Here we search among 12 crystals that contain silicon for one with an effective electron mass of 0.702 mₑ, within 0.020 mₑ. Each candidate is calculated in turn with PBEsol in VASP.

Earlier calculations provide the band gap of every candidate. We collect them in the following table.

```
candidate           band gap (eV)
Na4SiGeO6 (Cm)                3.3
ZnSi2O5 (Cmcm)                3.7
HfSi6C7 (R3m)                 0.9
Na2BeSiO4 (Pc)                4.5
LiCdAgSiSe4 (I-4)             1.1
Ca2SiO4 (Pnma)                4.2
Hf2SiGeO8 (P2/m)              1.7
Ca6Si2SO (C2/m)               0.6
Hf2SiGeO8 (C2)                4.7
Nb2Co2SiGe (P-4m2)            0.9
Si3SnO8 (R3m)                 3.2
CdAg2SiSe4 (Aem2)             0.3
```

Earlier results for crystals that contain silicon show that those with a larger band gap mostly have a larger effective electron mass, and we use this to guide the choice.

The first candidate is Na2BeSiO4, and its effective electron mass comes out as 0.466 mₑ. That is too low, so next comes a crystal with a larger band gap: Hf2SiGeO8 (C2), whose band gap is 4.7 eV. It gives 0.704 mₑ. With this result inside the tolerance, the search has found its crystal after two runs.